We want the strain along [010] under uniaxial stress that brings the density of TiSnTe4 (P2/m) to 6.578 g/cm³. A deviation of up to 0.006 g/cm³ is accepted. The runs use PBE+D3(BJ), in VASP 6.6.1. Runs are only possible at -2, -1, 0, +1 and +2 %.

We start at 0 %. The result is 6.545 g/cm³. The result so far is too low. Physics gives a guide here: stretching a crystal usually lowers its density. Following it, we choose −2 % and obtain 6.606 g/cm³. On a straight line through the last two results, the target lies at about −1.1 %. At −1 %, the nearest available setting, we get 6.578 g/cm³. This meets the target of 6.578 g/cm³. We stop here.